Aim of this experiment: find the strain along [0001] under uniaxial stress that brings the volume per atom of BaAg2Pb (R-3m) to 28.394 Å³ (tolerance 0.030 Å³). Method: PBEsol, as implemented in VASP 6.6.1. The runs can only be carried out at the following settings: -3, -2, -1 and 0 %.

We begin with -3 %, which yields 28.202 Å³. Known from physics: stretching a crystal usually gives it more volume. With the current value too low, the search moves to -2 % and obtains 28.392 Å³. Since this value is within the tolerance, we stop here, after two runs.